### Finding the biaxial strain in the (001) plane that gives K2HfF6 (C2/c) a chosen volume per atom

Target: a volume per atom of 14.51 Å³ for K2HfF6 (C2/c), within 0.03 Å³. The setting to vary is the biaxial strain in the (001) plane. All runs use PBEsol in SIESTA 5.4.2. Settings are fixed in advance. They are -1, 0, +1 and +2 %, and runs are possible at these only.

At 0 %, the first calculation gives 14.11 Å³. So far the result is too low. Since stretching a crystal usually gives it more volume, the search moves to +2 %. That run gives 14.51 Å³. The result meets the target of 14.51 Å³ within the tolerance. The search stops after two runs.